A search was made for the biaxial strain in the (001) plane that brought the density of ZrHf2TiN4 (P2/m) to 10.215 g/cm³, within 0.020 g/cm³, using calculations with PBE in VASP. The calculations were restricted to -1, 0, +1 and +2 %, and no other settings were available.

A first calculation was carried out at 0 % and gave 10.093 g/cm³. The current value was too low, and because stretching a crystal usually lowers its density, the search turned to the side this implied. At -1 % the result was 10.214 g/cm³. The value was within the tolerance, so the search concluded after two runs.